The search seeks, among 9 crystals of space group I4_1md, one with a minimum optical phonon frequency of 107 cm⁻¹ to within 3 cm⁻¹, calculating each candidate in turn with SevenNet-0 in SevenNet. From earlier calculations, the candidates have the following bulk moduli.

| candidate | bulk modulus (GPa) |
|---|---|
| YTaO4 | 170.54 |
| Al2TeS2 | 19.97 |
| NbN | 309.50 |
| CrMoB2 | 297.33 |
| TiMoB2 | 256.42 |
| RuWO4 | 232.35 |
| LaAuSi | 89.17 |
| FeMoB2 | 250.99 |
| NbP | 179.36 |

Candidates are selected according to a trend among crystals of space group I4_1md: earlier results show that a higher bulk modulus mostly goes with a higher minimum optical phonon frequency. The first calculation, of FeMoB2, yields 77 cm⁻¹. To raise the result, NbN, with a higher bulk modulus of 309.50 GPa, is calculated next: 152 cm⁻¹. From the last two results, a linear estimate gives a bulk modulus of about 274.39 GPa. The closest candidate left is TiMoB2 (256.42 GPa), which gives 117 cm⁻¹. The results so far and the search rule place the sought crystal at a bulk modulus between 250.99 GPa and 256.42 GPa, but none of the remaining candidates falls in this range. The closest result, 117 cm⁻¹, was obtained for TiMoB2.